A band gap of 3.208 eV, within 0.100 eV, is sought among 10 crystals of space group Pa-3 that contain oxygen. Candidates are calculated one after another with PBE in VASP. The volume per atom of every candidate is known from earlier calculations. It is listed in the following table.

```
candidate,volume per atom (Å³)
GeO2,9.0
HfS2O6,16.5
GaHO2,7.8
IrO2,10.0
TiO2,9.8
SnS2O6,14.8
ZrS2O6,16.9
SnTe2O6,18.0
RuO2,9.6
SnO2,11.5
```

Earlier results for crystals of space group Pa-3 that contain oxygen show that those with a larger volume per atom mostly have a larger band gap. This trend guided the choice of candidates.

1. The search starts with TiO2. The result is 1.426 eV.
2. The result is too low. The next crystal, SnS2O6, has a larger volume per atom of 14.8 Å³. It yields 1.949 eV.
3. This is too low. A crystal with a larger volume per atom is next. This is SnTe2O6, with a volume per atom of 18.0 Å³. It gives 3.171 eV.

This is the crystal that was looked for. No further crystals were checked.